Among 9 crystals of three elements, we seek one with a minimum direct gap of 4.2 eV (within 0.1 eV). Candidates are calculated singly, with r2SCAN in VASP 6.6.1, until one meets this.

For each candidate we already know the mean atomic mass, as listed below.

```
candidate         structure  mean atomic mass (u)
GeSb2O6               P-31m                  45.8
In4GeO8                C2/m                  50.8
NaCuI2                 R-3m                  85.1
ZrGeO4               P4/nbm                  38.0
CdPbO3                  R-3                  73.5
LaInO3     cubic perovskite                  60.3
Rb2TiCl6              Fm-3m                  47.9
Al2GaSb3               P3m1                  81.5
SrZrO3                 P4mm                  45.4
```

For crystals of three elements, previous results indicate that the minimum direct gap is mostly smaller where the mean atomic mass is higher. The search makes use of this when choosing the next crystal.

1. We start with GeSb2O6. Its minimum direct gap is 2.4 eV.
2. Since the value falls short of the target, the next candidate should have a lower mean atomic mass. This is ZrGeO4, at 38.0 u, which yields 4.2 eV.

This meets the target: ZrGeO4 gives 4.2 eV, found after two runs.